### Matching a target Young's modulus among crystals of two elements

The search looked for a Young's modulus of 76.01 GPa, within 6.00 GPa, among 11 crystals of two elements. Each candidate was calculated in turn in the unnamed code at the PBEsol level. The volume per atom of each candidate, known from earlier calculations, was as follows.

| candidate | volume per atom (Å³) |
|---|---|
| AuPd (CsCl type) | 15.80 |
| SnSb (rock salt) | 28.20 |
| La2Sb (I4/mmm) | 31.32 |
| Pd3Se2 (R32) | 18.33 |
| V3Mo2 (R-3m) | 13.82 |
| HfC (rock salt) | 12.22 |
| ScCo (CsCl type) | 14.49 |
| CuSn (NiAs type) | 18.29 |
| ThNi2 (cubic Laves) | 15.63 |
| Nb8In (I4/mmm) | 17.94 |
| TiMo3 (P2/m) | 15.26 |

The choice of candidates followed earlier results for crystals of two elements, in which a larger volume per atom mostly came with a lower Young's modulus.

The first candidate was Nb8In, whose Young's modulus came out as 113.46 GPa. To bring the value down, CuSn was calculated next, its volume per atom being 18.29 Å³ and thus larger. The result was 104.93 GPa. Too high. The search moved to a larger volume per atom and chose Pd3Se2, at 18.33 Å³, which gave 95.02 GPa. The result was too high, so a crystal with a larger volume per atom was taken next: SnSb, whose volume per atom is 28.20 Å³. It gave 73.92 GPa. With this result the crystal sought was found, and no further candidates were calculated.